Question: at which biaxial strain in the (0001) plane does the in-plane stress of InCuO2 (R-3m) reach 3.4 GPa, within 0.4 GPa? Calculations with PET-OMat-S+D3(BJ) in UPET answer it. Settings are limited to -2, -1, +1 and +2 %.

First run at +1 %: 1.8 GPa. The value so far is too low. Since more stretching needs more tensile stress, the next run uses +2 %, which gives 3.4 GPa. With 3.4 GPa at +2 %, the target is reached after two runs.